For WSeS (P6_3mc), the aim is a density of 8.2 g/cm³, within 0.1 g/cm³, and the biaxial strain in the (0001) plane needed for it is sought through calculations with rev-vdW-DF2 in VASP 6.6.1. Runs could be performed at -1, 0, +1 and +2 % and at no other settings.

A first calculation at −1 % gives 8.6 g/cm³. Here the value was too high, and stretching a crystal usually lowers its density. The next setting chosen on that basis was +1 %, giving 8.4 g/cm³. Further along, at +2 %, the value becomes 8.2 g/cm³, the previous step having been too short. Since this is within the tolerance of the target value, the search was complete after three runs.